# Looking through crystals that contain sulfur for a set formation energy

Among 9 crystals that contain sulfur, we look for a formation energy of −0.629 eV/atom, within 0.040 eV/atom. Calculations with PBEsol in CP2K handle one candidate at a time.

For each candidate, the volume per atom comes from earlier calculations. They are listed below.

```
candidate      structure  volume per atom (Å³)
W2S3O3              C2/m                  20.4
Hf2SN             P4/mmm                  14.0
Sb4Te3S3            Immm                  27.1
Ge3Sn2TeSe2S2         Cm                  25.3
ZrHf2TiS8          I-42m                  19.6
LiInS2          I4_1/amd                  18.9
SnPbSeS              R3m                  26.9
Cr3Ag2TeSe4S2         P3                  18.5
ZnCd3Se2S2          Cmm2                  25.4
```

In earlier results for crystals that contain sulfur, those with a larger volume per atom mostly had a higher formation energy. This rule shapes which candidate comes next.

The search opens with ZrHf2TiS8. Its formation energy is −1.393 eV/atom.

The result is too low. The next pick is SnPbSeS, with a larger volume per atom of 26.9 Å³. It returns −0.523 eV/atom.

Following a straight line through the last two points leads to a volume per atom of about 26.0 Å³. Among the remaining crystals, ZnCd3Se2S2 is closest, at 25.4 Å³. It yields −0.613 eV/atom.

This crystal matches −0.629 eV/atom closely enough. The search is over.